Candidates: 13 crystals of space group I-42m that contain sulfur. Wanted: a mean nearest-neighbour distance of 2.419 Å, allowing 0.010 Å. Each is calculated in turn with PET-OMat-S in UPET 0.3.1.

Known mean atomic mass for all candidates:

| candidate | mean atomic mass (u) |
|---|---|
| Na2FeSnS4 | 43.60 |
| CoCu2SnS4 | 54.12 |
| HfTi3S8 | 48.21 |
| GaAgHg2S4 | 88.38 |
| CoCu2SiS4 | 42.79 |
| MgCu2SiS4 | 38.47 |
| Mg2InAgS4 | 49.94 |
| Cd4Te2SeS | 101.98 |
| Al4SiSN2 | 24.51 |
| Mg2AlCuS4 | 33.42 |
| HfNb3S8 | 59.47 |
| CoCu2GeS4 | 48.36 |
| NaAlHg2S4 | 72.42 |

For crystals of space group I-42m that contain sulfur, a higher mean atomic mass has mostly gone with a larger mean nearest-neighbour distance in earlier results. This guides the choice here.

Started with HfTi3S8. Its mean nearest-neighbour distance comes out at 2.378 Å. Going to a higher mean atomic mass because the value is too low: CoCu2SnS4, mean atomic mass 54.12 u, result 2.303 Å. The result for CoCu2SnS4 moved away from the target, against the rule of thumb, so mean atomic mass is not all that counts. Carrying on. Result below target. Next candidate NaAlHg2S4, whose mean atomic mass of 72.42 u is higher. It gives 2.413 Å. Match found: this is the crystal that was looked for. Search closed.